The task is to find the thickness of a film with (110) faces at which the surface energy of InP (zinc blende) reaches 0.685 J/m², within 0.001 J/m². This is answered by calculations with PBEsol in VASP. Calculations can be carried out only at the following settings: 4.2, 8.3, 12.5 and 16.6 Å.

At 8.3 Å, the first calculation yields 0.675 J/m². As the value falls short of the target and one point gives no direction, a second calculation is carried out at 16.6 Å. It yields 0.688 J/m². The target falls between the values obtained at 8.3 Å and at 16.6 Å. A run at 12.5 Å, between these settings, gives 0.685 J/m². This lies within the tolerance of the target value, and no further runs are needed.